Share of Se replaced by Te required for a given lattice parameter c of W3MoSe3S5 (Pm)

This search looks for the share of Se replaced by Te that gives W3MoSe3S5 (Pm) a lattice parameter c of 13.5760 Å, allowing 0.0400 Å. All runs are done in VASP with rev-vdW-DF2. The settings at which a run can be performed are 0, 33.3, 66.7 and 100 %, and no intermediate values are available.

The first run, at 33.3 %, gives 13.0507 Å. The result falls short of the target, and one run gives no direction. The second run, at 0 %, yields 12.7449 Å. The last two runs define a straight line that meets the target at about 91 %. At 100 %, the nearest setting available, the result is 13.5831 Å. The result matches 13.5760 Å within the tolerance. The search ends here.